Finding the thickness of a film with (10-10) faces at which InAs (wurtzite) reaches a given electron affinity

At which thickness of a film with (10-10) faces would the electron affinity of InAs (wurtzite) come to 3.969 eV, within 0.020 eV? This was determined by PBE0+D3(BJ) calculations in the unnamed code. The geometries had been relaxed with a different method, PBEsol, prior to these calculations. The set of settings at which runs could be made was restricted to 7.5, 11.2, 14.9 and 18.7 Å.

A first calculation was made at 14.9 Å. The result was 3.861 eV. The value was below the target. Since one run gave no direction, a second run followed at 7.5 Å, giving 3.511 eV. Since the last change went in the wrong direction, the next run was placed at 18.7 Å instead. It gave 3.963 eV. This was within the tolerance of the target, and the search ended after three runs.